Which of 14 silicon-doped crystals has a change in volume per atom of -0.8 %, within 0.1 %? Calculations with LDA in CP2K 2026.2, one candidate at a time, can find out.

For every candidate, the distance to the site's neighbours is known from previous calculations:

| candidate | crystal structure | defect | mean distance to neighbours (Å) |
|---|---|---|---|
| Al2Ga3As2P3 | R3m | Si-doped, cell of 30 atoms | 2.36 |
| Ge2BiSbTe5 | Cm | Si-doped, cell of 36 atoms | 2.88 |
| GaInSe2 | R3m | Si-doped, cell of 28 atoms | 2.42 |
| AlIn3BiAs3 | Amm2 | Si-doped, cell of 32 atoms | 2.51 |
| SbTe2 | CdI2 type | Si-doped, cell of 27 atoms | 2.83 |
| Ga7As2P5 | R3m | Si-doped, cell of 42 atoms | 2.35 |
| Ga3As2P | Pmm2 | Si-doped, cell of 24 atoms | 2.36 |
| AlGa4Sb5 | Cm | Si-doped, cell of 30 atoms | 2.41 |
| HgS | zinc blende | Si-doped, cell of 54 atoms | 2.17 |
| Al2SbAs | R3m | Si-doped, +1.5% biaxial strain in the (0001) plane, cell of 28 atoms | 2.52 |
| As4P | Cm | Si-doped, cell of 30 atoms | 2.44 |
| AlIn2SbP2 | Imm2 | Si-doped, cell of 30 atoms | 2.48 |
| GeSb2Te2S2 | R3m | Si-doped, cell of 28 atoms | 2.65 |
| ZnCu2GeS4 | Pmn2_1 | Si-doped, cell of 32 atoms | 2.14 |

Earlier results for silicon-doped crystals show that those with a larger distance to the site's neighbours mostly have a smaller change in volume per atom, which helps guide the choice. First up is Si-doped HgS, with a result of -0.1 %. Above the target, then. Next in line is Si-doped Ga7As2P5, chosen for its larger distance to the site's neighbours of 2.35 Å, and it gives 0.3 %. The rule of thumb fails for Si-doped Ga7As2P5, whose result moves away from the target. Something besides distance to the site's neighbours matters, so more candidates follow. Since the value is above the target, Si-doped GeSb2Te2S2 follows, its distance to the site's neighbours of 2.65 Å being larger. It returns -1.6 %. By a linear estimate from the last two results, the target lies near a distance to the site's neighbours of 2.52 Å. The closest remaining candidate is Si-doped Al2SbAs, at 2.52 Å, which yields -0.8 %. That matches the target of -0.8 %, so this crystal is the one sought.